Selecting from crystals of space group I-4m2 by effective electron mass

There are 12 candidates, all of them crystals of space group I-4m2. We want one with an effective electron mass of 0.24 mₑ, accurate to 0.02 mₑ. The calculations use GLLB-SC, run in GPAW 26.7.0. Before these calculations, all structures had been relaxed with PBEsol. For each candidate, the minimum direct gap is known from earlier work. We list them here.

| candidate | minimum direct gap (eV) |
|---|---|
| Zn3Te2Se | 1.893 |
| Al2GaSb3 | 1.294 |
| AlGa2As3 | 1.612 |
| MgScSe2I | 3.782 |
| Al2GaN3 | 5.085 |
| B3PN2 | 2.373 |
| SiGe | 0.927 |
| Cd2HgSeS2 | 1.181 |
| Zn2HgS3 | 2.024 |
| Si3GeSn2 | 0.575 |
| ZrHfSi2O8 | 8.661 |
| Zn3Te2S | 1.935 |

For crystals of space group I-4m2, earlier results link the minimum direct gap to the effective electron mass. A larger minimum direct gap mostly comes with a larger effective electron mass. The search follows this trend.

The first candidate is Zn3Te2S. Its effective electron mass comes out as 0.13 mₑ.

We are below the target. We therefore move to a larger minimum direct gap. The candidate Zn2HgS3 has 2.024 eV and gives 0.16 mₑ.

The last result lies below the target. We pick B3PN2, since its minimum direct gap of 2.373 eV is larger. Its result is 0.45 mₑ.

The results so far, together with the rule that guided the search, place the wanted crystal at a minimum direct gap between 2.024 eV and 2.373 eV. None of the untried candidates has a minimum direct gap in that range. The closest result was that of Zn2HgS3, at 0.16 mₑ. The search therefore ends here without a match.